# Search among crystals of space group I4/mmm for a target maximum instantaneous d-shell moment

This search looked for a maximum instantaneous d-shell moment of 2.63 μB, within 0.10 μB, among 9 crystals of space group I4/mmm. The maximum instantaneous d-shell moment was computed candidate by candidate with PBEsol+DMFT in w2dynamics. The calculations used structures relaxed beforehand with PBEsol. The calculations assume a paramagnet at 600 K.

Earlier calculations had already given the maximum lasting d-shell moment for every candidate. These values are shown in the table.

| candidate | max. lasting moment of a d shell (μB) |
|---|---|
| CaCo2Si2 | 0.079 |
| La2CuO4 | 0.165 |
| Fe2CoPd | 2.294 |
| Fe2Ni5Pd | 2.640 |
| Mn4Al3 | 0.439 |
| Y2CuO4 | 0.226 |
| Sc2CuO4 | 0.225 |
| Sr2Fe2Se2OF2 | 3.785 |
| MnGaNi2 | 3.345 |

The search drew on earlier results for crystals of space group I4/mmm, in which a larger maximum lasting d-shell moment mostly coincided with a larger maximum instantaneous d-shell moment.

For CaCo2Si2, the first candidate, the result was 1.35 μB.

Too low. A larger maximum lasting d-shell moment was sought, and Fe2Ni5Pd, at 2.640 μB, gave 2.83 μB.

A linear estimate from the last two results placed the target near a maximum lasting d-shell moment of 2.294 μB. The closest candidate left was Fe2CoPd, at 2.294 μB, which gave 2.63 μB.

This crystal met the target, so the search stopped here.